Among 8 crystals that contain calcium, we searched for one with an effective hole mass of 1.43 mₑ, within 0.03 mₑ, calculating one candidate at a time with Quantum ESPRESSO at the TPSS level. All calculations were carried out on structures that had been relaxed beforehand using r2SCAN. From earlier calculations, the band gap is available for all candidates. These values are listed below.

| candidate | band gap (eV) |
|---|---|
| CaAl2C2 (P-3m1) | 0.83 |
| SrCaC2O6 (Pmc2_1) | 5.16 |
| Ca4IBr7 (Cm) | 4.28 |
| CaS2 (I4/mmm) | 1.42 |
| CsCaBr3 (cubic perovskite) | 4.80 |
| NaCaBr3 (cubic perovskite) | 3.47 |
| Ba2CaB2O6 (R-3m) | 4.60 |
| CaCN2 (R-3m) | 3.99 |

In earlier results for crystals that contain calcium, crystals with a larger band gap mostly had a larger effective hole mass as well, which guides the selection here.

1. The first candidate is CaAl2C2, with a calculated effective hole mass of 0.48 mₑ.
2. As the result is too low, CaS2 was taken next because of its larger band gap, 1.42 eV, and it gives 0.77 mₑ.
3. The value lies below the target, and the next candidate, NaCaBr3, has a larger band gap of 3.47 eV. It yields 1.43 mₑ.

As this value agrees with 1.43 mₑ within the tolerance, this is the crystal sought, and the search ends here.